Using PET-OMAD-S+D3(BJ) in UPET, we look for the pressure at which the lattice parameter a of AlBAsN (P-6m2) equals 3.2273 Å to within 0.0007 Å. Keep in mind that calculations are available only at 0, 1.5, 3 and 4.5 GPa, so the answer has to be one of these settings.

A first run at 0 GPa gives 3.2418 Å. So far the result is too high. Recall that pressure usually shortens the lattice parameters. Following that, we try 1.5 GPa next and obtain 3.2350 Å. From the last two runs, a linear estimate gives roughly 3.2 GPa. The closest available choice is 3 GPa, where we find 3.2327 Å. The last step went the right way but not far enough, so we go further, to 4.5 GPa. This gives 3.2275 Å. This is within the tolerance, so the search stops here.